This part records a search among 9 crystals of space group F-43m for a formation energy of -3.12 eV/atom, within 0.10 eV/atom. Each candidate was calculated on its own with r2SCAN in the unnamed plane-wave code. The table below gives the known mean atomic mass of every candidate.

| candidate | mean atomic mass (u) |
|---|---|
| FeCoPd2 | 81.90 |
| CsKAgSbCl6 | 61.43 |
| BaCaInRuO6 | 48.93 |
| Mg4TiSiO8 | 21.51 |
| BaSrZrTiO6 | 46.00 |
| ZnSO4 | 26.91 |
| InCu2Ag | 87.45 |
| LaNbAlPbO6 | 56.20 |
| Fe2CoSn | 72.33 |

The choice of candidates follows earlier results for crystals of space group F-43m: there, those whose mean atomic mass is higher mostly have a formation energy that is higher as well.

For the first candidate, BaCaInRuO6, I obtained -2.12 eV/atom. That is too high, so I moved to a crystal with a lower mean atomic mass: ZnSO4, at 26.91 u. It gave -1.48 eV/atom. Against the rule of thumb, ZnSO4 took the value further from the target. The mean atomic mass evidently does not decide everything, but I continued the search. To bring the value down, I turned to a crystal with a lower mean atomic mass. That was Mg4TiSiO8, at 21.51 u, which gave -3.08 eV/atom. The value is close enough to -3.12 eV/atom, so this crystal is the one I wanted, found after three runs.